### The volume per atom of SiO2 (Pna2_1) as a function of strain along [001] under uniaxial stress

Using PET-MAD-S 1.6 in UPET, we looked for the strain along [001] under uniaxial stress at which the volume per atom of SiO2 (Pna2_1) comes to 14.570 Å³, allowing a deviation of 0.010 Å³. The available runs are restricted to -2.25, -1.5, -0.75 and 0 %, and intermediate settings were not computed.

At 0 %, the starting point, the result is 14.675 Å³. Given that stretching a crystal usually gives it more volume, a value that is too high points toward -0.75 %, and the run there gave 14.615 Å³. A linear estimate from the last two runs points to about -1.31 %. We used -1.5 %, as near to this as possible, and found 14.543 Å³. The search ends without a match. The settings -1.5 % and -0.75 % are neighbours, and the target of 14.570 Å³ falls between their results, yet both miss the tolerance. The closest result, 14.543 Å³, comes from -1.5 %. Interpolating linearly between the two suggests about -1.22 %.